At what pressure does TeSO6 (R-3) attain a density of 5.539 g/cm³, to within 0.009 g/cm³? Calculations with PBEsol in VASP are used to answer this. Calculations are available only at the following settings: 0, 1.5, 3 and 4.5 GPa.

A first calculation is made at 1.5 GPa and returns 5.596 g/cm³.

The result up to this point is too high. Given that pressure raises the density, the setting 0 GPa is examined next. It gives 5.534 g/cm³.

This agrees with the target of 5.539 g/cm³ within the tolerance, and the search ends after two runs.

Exactly 5.539 g/cm³ would, by interpolation between the runs, correspond to a setting of about 0.12 GPa.